## A search over crystals that contain aluminium for a given mean nearest-neighbour distance

The task is to pick out, from 8 crystals that contain aluminium, a crystal whose mean nearest-neighbour distance is 2.57 Å within 0.03 Å. Each candidate is calculated in turn with PBEsol, using VASP 6.6.1.

The mean atomic mass of each candidate is already known and is listed below.

| candidate | mean atomic mass (u) |
|---|---|
| Al3GaSb2As2 (Pmm2) | 68.00 |
| Al3GaAsP3 (Amm2) | 39.81 |
| Al2BN3 (Immm) | 17.80 |
| GaAl3N4 (Pmn2_1) | 25.84 |
| Al2In5SbAs6 (Imm2) | 85.67 |
| AlInB2N4 (R3m) | 27.43 |
| Al3In3As4P2 (Cm) | 65.59 |
| Al3NiCu8 (I-4m2) | 54.00 |

The choice was guided by earlier results for crystals that contain aluminium, where those with a higher mean atomic mass mostly had a larger mean nearest-neighbour distance.

The first calculation, for Al3GaSb2As2, gave 2.53 Å. Since the result is below the target, I moved to a higher mean atomic mass and took Al2In5SbAs6 (85.67 u), which gave 2.59 Å. Since that is close enough to 2.57 Å, this crystal is the one the search was meant to find, and the search ends after two runs.